Finding a target volume per atom among crystals with the fluorite structure

The goal is to find, among 10 crystals with the fluorite structure, one with a volume per atom of 20.13 Å³ ± 0.90 Å³. Each candidate is calculated with PBE in VASP.

Known values of the mean atomic mass for the candidates:

| candidate | mean atomic mass (u) |
|---|---|
| TiB2 | 23 |
| SnTe2 | 125 |
| FeNi2 | 58 |
| MgB2 | 15 |
| IrF2 | 77 |
| PtSn2 | 144 |
| HfB2 | 67 |
| PbTe2 | 154 |
| ZrB2 | 38 |
| AlRh2 | 78 |

Previous results for crystals with the fluorite structure show mean atomic mass and volume per atom rising together in most cases, with a higher mean atomic mass usually paired with a larger volume per atom. This guides the selection.

The first candidate is IrF2, with a volume per atom of 13.65 Å³.

Since the value is too low, we choose SnTe2, whose mean atomic mass is higher at 125 u. The result is 34.25 Å³.

Joining the last two results by a straight line gives a mean atomic mass of about 92 u. AlRh2, with 78 u, is nearest among those left and yields 15.76 Å³.

The search was aimed at 20.13 Å³ and is now closed without a result. Going by the results and the rule used to pick candidates, the mean atomic mass should lie between 78 u and 125 u. No untried candidate sits in that interval. The best approach came from AlRh2, with 15.76 Å³.